**Screening crystals that contain barium for a specified Debye temperature**

The search covers 17 crystals that contain barium, of which one with a Debye temperature of 409.7 K, to within 10.0 K, is required. Each candidate is calculated individually with MACE-MPA-0 in MACE 0.3.16.

The mean atomic mass of each candidate, already known, is listed in the following table.

| candidate | structure | mean atomic mass (u) |
|---|---|---|
| Ba4PbO5 | I4/m | 84 |
| Ba3PN | Pm-3m | 91 |
| BaCaHf2O6 | P4mm | 63 |
| BaZrAl4Si3Ge | Pm | 49 |
| Ba6GeSnO2 | Fm-3m | 105 |
| BaMg2Hg3O6 | C2/m | 74 |
| BaSrCd4As4 | P-3m1 | 97 |
| KBa2Ta3O9 | P-3m1 | 67 |
| Ba2SrHf3O9 | P4/mmm | 69 |
| BaSc2HfO6 | Pmc2_1 | 50 |
| Ba2CaHf3O9 | P4/mmm | 66 |
| BaBe2As2 | I4/mmm | 61 |
| BaZr2PbO6 | Pmm2 | 62 |
| BaRu2Bi2 | I4/mmm | 151 |
| Ba3Zr2Te7 | I4/mmm | 124 |
| BaNaCePO6 | F-43m | 43 |
| BaBiAsO6 | P312 | 57 |

In earlier results for crystals that contain barium, the mean atomic mass and the Debye temperature mostly move in opposite directions, those with a higher mean atomic mass having a lower Debye temperature. This serves as a guide to the choice.

The first candidate is BaBiAsO6, for which the Debye temperature comes out as 313.1 K. Being too low, this value points to a crystal with a lower mean atomic mass. BaZrAl4Si3Ge, with 49 u, is calculated next and gives 352.8 K. To raise the result, the search moves to a lower mean atomic mass, selecting BaNaCePO6 (43 u). The value obtained is 406.4 K. This crystal thus satisfies the criterion, and the search ends here.